Target: a mean nearest-neighbour distance of 2.1466 Å ± 0.0020 Å for BaSrTiSnO6 (Pmmm). Setting varied: pressure. Method: PBE, run in CP2K. Runs are possible only at the following settings: 0, 2.5, 5 and 7.5 GPa.

Starting at 5 GPa, the result is 2.1579 Å.

The result so far is too high. As pressure usually brings the atoms closer together, the search moves to 7.5 GPa, which yields 2.1476 Å. That is within the tolerance. The search stops here, after two runs.